# Which of the crystals that contain nickel comes closest to the wanted longitudinal speed of sound

The question here is which of 13 crystals that contain nickel has a longitudinal speed of sound of 4.981 km/s, within 0.080 km/s, where the longitudinal speed of sound is calculated with PBEsol in VASP 6.6.1 one candidate at a time.

Below is the volume per atom of every candidate as obtained in earlier calculations.

```
candidate    structure  volume per atom (Å³)
TaAlNiRu          P4mm                  13.8
TaNi            P4/nmm                  14.1
CaNi2As2        I4/mmm                  16.1
AlNiCu            P3m1                  12.1
AlNiCuRh          Pmm2                  12.3
NiSe         NiAs type                  14.7
NiW3        Cu3Au type                  14.4
TlNi2S2         I4/mmm                  17.3
Fe2CoNi           Pmmm                  10.8
LiNi2Si        Heusler                  10.3
Al2CoNi           Cmmm                  11.5
LuY3Ni4Sb4       P-43m                  20.3
KNi2Sb2P2         Immm                  22.1
```

Since earlier results for crystals that contain nickel show that those with a larger volume per atom mostly have a lower longitudinal speed of sound, we let the volume per atom guide which candidate comes next. For TlNi2S2, the first candidate, the calculation yields 3.377 km/s. Below target. The next choice is Fe2CoNi, with a smaller volume per atom of 10.8 Å³. Its result is 5.721 km/s. Drawing a straight line through the two latest results suggests a volume per atom of roughly 12.9 Å³. The closest remaining crystal is AlNiCuRh, at 12.3 Å³, which yields 5.777 km/s. The result for AlNiCuRh moved away from the target, against the rule of thumb, so the volume per atom is clearly not all that counts. The search continues. Because the result is too high, we choose CaNi2As2 next, whose volume per atom of 16.1 Å³ is larger. Its value is 4.994 km/s. This crystal meets the tolerance, and the search closes after four runs.